# Finding the strain along [001] under uniaxial stress that gives W2SeS3 (Pmm2) the wanted mean nearest-neighbour distance

Using PET-OMAD-S+D3(BJ) in UPET, I searched for the strain along [001] under uniaxial stress at which the mean nearest-neighbour distance of W2SeS3 (Pmm2) equals 2.4112 Å, within a tolerance of 0.0004 Å. The calculations can only be carried out at -1, 0, +1 and +2 %, so the answer is limited to these settings.

A first run at 0 % gave a value of 2.4079 Å.

With the result too low, I relied on the fact that stretching a crystal usually moves its atoms apart. That points towards +2 %, which gave 2.4114 Å.

With this result the target is met within the tolerance, after two runs.